The target is a mean nearest-neighbour distance of 2.1668 Å ± 0.0008 Å for Cs2CuF6 (Fm-3m). The strain along [111] under uniaxial stress is varied, and each setting is evaluated with PBE in GPAW 26.7.0. The runs are restricted to the settings -3, -2, -1 and 0 %.

The first setting tested was 0 %, giving 2.1787 Å. Because stretching a crystal usually moves its atoms apart, a result that is too high indicates on which side the next setting lies. -2 % was therefore run, giving 2.1695 Å. A straight line through the last two runs reaches the target at about -2.6 %. The nearest available setting, -3 %, gave 2.1653 Å. It was found that 2.1668 Å falls between the results for -3 % and -2 %, which are neighbouring settings, while neither result is within the tolerance. The search was therefore ended without a match. -3 % is the closest, at 2.1653 Å. A linear estimate places the target at about -2.6 %.